**Finding the thickness of a film with (110) faces that gives Sr2SnO4 (Cmce) a chosen ionisation energy**

At what thickness of a film with (110) faces does the ionisation energy of Sr2SnO4 (Cmce) come to 6.008 eV, give or take 0.050 eV? This search answers the question with HSE06 calculations run in the unnamed code. Runs are available at 5.2, 7.8, 10.4 and 13 Å and at no other settings.

We begin at 7.8 Å and obtain 5.877 eV.

The value lies below the target. One point does not show the direction of change, so we try 5.2 Å next and get 5.329 eV.

Because the last step moved the result away from the target, we go the other way, to 13 Å. The result is 6.245 eV.

With the target between the values at 7.8 Å and 13 Å, the next setting is 10.4 Å, inside that range, and it yields 6.033 eV.

This is within the tolerance, so the search is complete.